## Target mean nearest-neighbour distance of ZrTiGe2O6 (P4/mmm): determination of the required pressure

At which pressure does the mean nearest-neighbour distance of ZrTiGe2O6 (P4/mmm) come to 2.1084 Å, within 0.0010 Å? This is answered by PBE calculations carried out in Quantum ESPRESSO 7.5. Results can be obtained at 0, 2, 4, 6 and 8 GPa and at no intermediate or additional settings.

The calculation at 0 GPa yields 2.1151 Å.

It is known that pressure usually brings the atoms closer together. With the current value too high, 4 GPa was therefore chosen next, and 2.1016 Å was obtained.

A straight line through the last two runs reaches the target at about 2.0 GPa. The nearest available setting is 2 GPa, which gives 2.1083 Å.

This result lies within the tolerance of the target value, so no further runs were made.